Finding the right biaxial strain in the (001) plane for a chosen in-plane stress in SrNbO3 (cubic perovskite)

The task is to find the biaxial strain in the (001) plane at which SrNbO3 (cubic perovskite) has an in-plane stress of -7.5 GPa, within 1.0 GPa, using PBE calculations in VASP. Not every setting is open to calculation. Runs can be carried out at -2.4, -1.2, +1.2 and +2.4 % only.

To begin with, a calculation at -2.4 % yields -9.9 GPa. It is well established that more stretching needs more tensile stress. Given that the current value is too low, -1.2 % is the natural next choice, and it yields -4.6 GPa. No available setting hits the target. Between the neighbouring settings -2.4 % and -1.2 %, the results bracket -7.5 GPa without either being close enough. Of the pair, -2.4 % comes nearest, at -9.9 GPa. Drawing a straight line between the two results suggests the target would be met at about -1.9 %.